The question is at which biaxial strain in the (001) plane the volume per atom of Si4Ge5Pb (I-4m2) reaches 22.5 Å³, within 0.1 Å³, and r2SCAN calculations in the unnamed code are used to find it. Keep in mind that the available settings are limited to -2, -1, 0, +1 and +2 %.

At 0 %, the first result is 23.1 Å³.

The value so far is too high, and since stretching a crystal usually gives it more volume, the next setting to try is -2 %, which gives 22.5 Å³.

That is within the tolerance of the target, so the search stops here.